Search for a target volume per atom among crystals that contain tin

For 11 crystals that contain tin, the question is which one reaches a volume per atom of 19.5 Å³ within 0.4 Å³. One candidate after another is calculated with WC, using SIESTA.

For all candidates, the mean atomic mass is known already, as listed here.

```
candidate,structure,mean atomic mass (u)
AlSn2N,P6_3/mmc,70
TiSnPb2O6,P4/mmm,68
BaZr2SnO6,Pmm2,53
CuAg2Sn3,R-3c,106
AgAuSn8,C222,125
MoSnS4,Imma,57
Zr4Sn2CN,P-3m1,79
Ba2TiSnO6,P4/mmm,54
CoCu2Sn,Heusler,76
TiSnO4,I4_1/a,38
RhSn,NiAs type,111
```

For crystals that contain tin, earlier results indicate that the volume per atom is mostly larger where the mean atomic mass is higher. This trend guides the choice.

First in line is CoCu2Sn. Its calculated volume per atom is 13.3 Å³. Too low a result leads to RhSn, a candidate with a higher mean atomic mass (111 u). The calculation gives 19.2 Å³. With this value inside the tolerance, the search is complete after two runs.